For LaC2 (I4/mmm), we look for the pressure that gives a volume per atom of 16.571 Å³ within 0.060 Å³. The volume per atom is calculated with PBE, using VASP 6.6.1. Only the following settings can be used in a run: 0, 2, 4, 6 and 8 GPa.

Run 1 is at 2 GPa and gives 16.721 Å³. The next run uses 6 GPa and gives 16.102 Å³. This choice follows from two facts: the value so far is too high, and pressure lowers the volume per atom. Since the target falls between the values at 2 GPa and 6 GPa, we try 4 GPa, between these two settings. The result is 16.396 Å³. The search ends without a match. The target of 16.571 Å³ lies between the results for the neighbouring settings 2 GPa and 4 GPa, but neither result is within the tolerance. The closer of the two is 2 GPa, with 16.721 Å³. A straight line between the two results reaches the target at about 2.9 GPa.